The task: find one of 10 crystals of space group P3m1 whose mean nearest-neighbour distance is 2.4349 Å, within 0.0100 Å. We calculate candidates one by one with LDA in VASP.

The table gives the known mean atomic mass of each candidate.

\begin{tabular}{lr}
\hline
candidate & mean atomic mass (u) \\
\hline
MgCd3O4 & 53.2 \\
HgPbTeSe & 153.6 \\
AlMoN2 & 37.7 \\
Y2Sc3AlN6 & 35.3 \\
LuYO3 & 62.4 \\
TaWSeS3 & 90.0 \\
AlBAsN & 31.7 \\
Al3SbAsP & 51.4 \\
LiFeTeS & 55.6 \\
SrGaSnH & 69.3 \\
\hline
\end{tabular}

We draw on earlier results for crystals of space group P3m1. In these, a higher mean atomic mass mostly means a larger mean nearest-neighbour distance. That steers the choice.

The first candidate is LuYO3. Its mean nearest-neighbour distance comes out as 2.2062 Å. Below the target. Next comes TaWSeS3, with a higher mean atomic mass of 90.0 u. It gives 2.4394 Å. This is the crystal we are looking for, so the search ends.